A search among zirconium-doped crystals for a given change in volume per atom

We ask which of 12 zirconium-doped crystals has a change in volume per atom of -2.4 %, within 0.1 %, and calculate the change in volume per atom one candidate at a time with PBEsol in the unnamed code.

From earlier calculations, the distance to the site's neighbours of each candidate is known:

| candidate | crystal structure | defect | mean distance to neighbours (Å) |
|---|---|---|---|
| Al3InO6 | R3 | Zr-doped, cell of 40 atoms | 2.0780 |
| W4Si5Ge3 | Cm | Zr-doped, cell of 36 atoms | 2.7106 |
| TaCo3 | Cu3Au type | Zr-doped, cell of 32 atoms | 2.5796 |
| LaYCu2Sb4 | P4mm | Zr-doped, cell of 32 atoms | 3.2024 |
| Hf2V2SiGe | P4mm | Zr-doped, cell of 24 atoms | 2.6700 |
| InSb | zinc blende | Zr-doped, cell of 32 atoms | 2.8109 |
| Ti2N | I4_1/amd | Zr-doped, cell of 30 atoms | 2.1767 |
| TiSnO4 | Cmmm | Zr-doped, cell of 24 atoms | 2.0780 |
| GaIn3O6 | R3 | Zr-doped, cell of 40 atoms | 2.1203 |
| Hf2Au | I4/mmm | Zr-doped, −0.75% biaxial strain in the (001) plane, cell of 27 atoms | 3.0709 |
| MoSi2 | P6_222 | Zr-doped, cell of 27 atoms | 2.6676 |
| TaNbC2 | Cm | Zr-doped, cell of 24 atoms | 2.2735 |

The search draws on earlier results for zirconium-doped crystals, in which the change in volume per atom is mostly smaller where the distance to the site's neighbours is larger. Zr-doped TaCo3 comes first and gives 0.7 %. Too high. The next candidate, Zr-doped LaYCu2Sb4, has a larger distance to the site's neighbours (3.2024 Å) and yields -2.3 %. This crystal meets -2.4 %, and the search concludes.